For Ga2PN (P4/mmm), the biaxial strain in the (001) plane was sought at which the in-plane stress equalled 3.519 GPa to within 0.700 GPa. All runs used r2SCAN in the unnamed code. Only the settings -2.4, -1.2, +1.2 and +2.4 % were available for runs.

The starting point was -1.2 %. The result was -3.597 GPa. Because more stretching needs more tensile stress, and because the value so far was too low, the search continued with +2.4 %. This run gave 5.614 GPa. By linear estimate from the two latest runs, the target lay near +1.6 %. The next run used +1.2 % and gave 3.152 GPa. The target of 3.519 GPa was met at +1.2 %, with 3.152 GPa, after three runs.